## The search for a given band gap among crystals that contain fluorine

The question considered here is which of 13 crystals that contain fluorine reaches a band gap of 1.0 eV to within 0.2 eV. Calculations in GPAW with PBE address it, candidate by candidate. Earlier calculations provide the formation energy for every candidate. These values are collected below.

```
candidate	formation energy (eV/atom)
Cs2Ga2Cl3F3 (R3m)	-1.978
In2H2ClF3 (Fmmm)	-1.279
Y4N3F3 (P2/m)	-2.401
MgZnF4 (I4_1/amd)	-2.750
Ca3BeF8 (Cmmm)	-3.440
K2PtF6 (P-3m1)	-2.153
Cd2ClOF (Cmme)	-1.344
CsSnF3 (cubic perovskite)	-2.444
ScGaF6 (R-3)	-3.278
RbF (CsCl type)	-2.548
SrBIF4 (F-43m)	-2.743
Cs4TlF5 (C2/m)	-2.434
Ca3ZnF8 (Cmmm)	-3.443
```

Earlier results for crystals that contain fluorine show that those with a higher formation energy mostly have a smaller band gap. This tendency guides the choice of candidates here.

The first candidate is Ca3ZnF8, with a band gap of 5.1 eV. Since the result exceeds the target, the next candidate is chosen with a higher formation energy. This is K2PtF6, with a formation energy of −2.153 eV/atom, and its calculation yields 2.5 eV. Drawing a straight line through the two most recent results, the target corresponds to a formation energy of roughly −1.409 eV/atom. Among the candidates left, Cd2ClOF, with −1.344 eV/atom, lies closest, and its calculation gives 1.0 eV. The result matches the target of 1.0 eV within the tolerance, so this crystal is identified as the one sought.